Tuning the electron affinity of SrC2 (I4/mmm) by thickness of a film with (110) faces

At what thickness of a film with (110) faces is the electron affinity of SrC2 (I4/mmm) equal to 3.051 eV, within 0.020 eV? We answer with PBEsol runs in CP2K. The search is restricted to 5.8, 8.7, 11.6 and 14.6 Å, since no other settings can be run.

Start at 11.6 Å: the result is 3.154 eV.

The value is above the target, but one point gives no direction. A second run at 5.8 Å gives 2.889 eV.

Between 5.8 Å and 11.6 Å the result crosses the target, so the next setting is 8.7 Å. It gives 3.059 eV.

This matches 3.051 eV within the tolerance, which ends the search.